Dependence of the volume per atom of Mo (bcc) on share of Mo replaced by W

A search was made for the share of Mo replaced by W that brought the volume per atom of Mo (bcc) to 15.84 Å³, within 0.01 Å³, using calculations with r2SCAN in the unnamed code. No settings other than 0, 25, 50, 75 and 100 % could be used for the runs.

The search began at 100 %, where the result was 15.90 Å³.

Because the opening run sat at an extreme of the range and its result exceeded the target, the search continued from the one side left open. Setting 50 % was tried next and yielded 15.77 Å³.

A linear estimate from the last two runs placed the target near 77 %. The run was made at the closest available setting, 75 %, and gave 15.84 Å³.

This value satisfied the tolerance set for the target, and the search finished after three runs in total.

Every run mentioned above appears in the following table, arranged in the order of execution.

| share replaced (%) | volume per atom (Å³) |
|---|---|
| 100 | 15.90 |
| 50 | 15.77 |
| 75 | 15.84 |